Searching crystals of space group Cm for a wanted band gap on the k-point mesh

The task is to pick, from 14 crystals of space group Cm, one with a band gap on the k-point mesh of 1.19 eV, allowing 0.10 eV either way. The band gap on the k-point mesh of each candidate is calculated with PBE+U in VASP 6.6.1, one at a time. A gap below 0.1 eV counts as zero. The table below lists the formation energy for each candidate, taken from earlier calculations.

```
candidate,formation energy (eV/atom)
Li2CoBiO4,-1.66
Sr5CoSn3O12,-2.58
KVAlO4,-2.74
V3Fe2NiO8,-2.07
Li4Mn5Ni3O16,-1.79
Fe5B3O9F,-2.17
CsCrSn3O8,-2.14
Mg3MnCr8O16,-2.56
Cs2V4CrO13,-2.31
LiNi2Rh3O8,-1.33
Na4CrCu2O6,-1.50
Ba2Tl2CoO6,-1.85
RbVAlO4,-2.74
CsCoSn3O8,-1.90
```

Among crystals of space group Cm, earlier results show that the band gap on the k-point mesh is mostly smaller when the formation energy is higher. This guided which candidate we tried. Our first choice is CsCrSn3O8, with a calculated band gap on the k-point mesh of 1.44 eV. That is too high. The next candidate should have a higher formation energy, so we choose V3Fe2NiO8, with -2.07 eV/atom, and obtain 1.23 eV. This crystal fulfils the target of 1.19 eV. It is the one we were looking for, found after two runs.